### Biaxial strain in the (001) plane as a means of setting the mean nearest-neighbour distance of SrCaHfAlO6 (F-43m)

Calculations with PBE in VASP are used to locate the biaxial strain in the (001) plane at which the mean nearest-neighbour distance of SrCaHfAlO6 (F-43m) reaches 2.05 Å to within 0.01 Å. Runs are limited to -4.5, -3, -1.5 and 0 %, and no intermediate settings are available.

The initial calculation at −4.5 % yields 2.03 Å. Physically, stretching a crystal usually moves its atoms apart. As the value so far is too low, the next run was made with −1.5 %, which yields 2.07 Å.

The last two results define a straight line that meets the target at about −3.0 %. At −3 %, the nearest setting available, the value is 2.05 Å. The deviation from the target is now within the tolerance. In all, three runs were made.